# Band gap of Ge3I4Br2 (P-3m1) as a function of biaxial strain in the (0001) plane

The aim is to find the biaxial strain in the (0001) plane at which Ge3I4Br2 (P-3m1) has a band gap of 1.766 eV, within 0.006 eV. Method: HSE06@PBE in GPAW. Atomic positions and cells were first relaxed with rev-vdW-DF2. The search is limited to -2, -1, 0, +1 and +2 %, as runs at other settings are not possible.

A run at +1 % yields 1.856 eV.

That is too high, and one run does not show which way to go. A second run at +2 % gives 1.897 eV.

A straight line through the last two runs reaches the target at about -1.2 %. The nearest available setting is -1 %, which gives 1.793 eV.

A straight line through the two latest runs points to about -1.8 %. The run at -2 %, closest to it, gives 1.770 eV.

That result is close enough to 1.766 eV. The search stops after four runs.

The table gives every run from this text in the order it was made.

| strain (%) | band gap (eV) |
|---|---|
| 1 | 1.856 |
| 2 | 1.897 |
| -1 | 1.793 |
| -2 | 1.770 |